We looked for a crystal with a band gap of 1.0 eV, within 0.2 eV, among 11 crystals of space group Pnma that contain sulfur. Each candidate was calculated in turn with PBEsol in VASP.

Earlier calculations had already given the formation energy for every candidate. These values are collected below.

```
candidate  formation energy (eV/atom)
Bi2SeS2                        -0.383
TaAgS3                         -0.669
AgAsS                          -0.060
MgSO4                          -2.076
SnSO4                          -1.482
AuAsS                           0.048
CuAsS                          -0.188
ThS2                           -2.063
ZnSbS                          -0.247
BiSbS3                         -0.346
La2S2O                         -2.735
```

Among crystals of space group Pnma that contain sulfur, a higher formation energy had mostly gone with a smaller band gap in earlier results. The choice of candidates followed this trend.

The first crystal calculated was AuAsS. Its band gap came out at 0.0 eV. Since the result was too low, the search moved to Bi2SeS2, a crystal with a lower formation energy of -0.383 eV/atom. Its value was 0.9 eV. This crystal was therefore the one sought, and the search ended after two runs.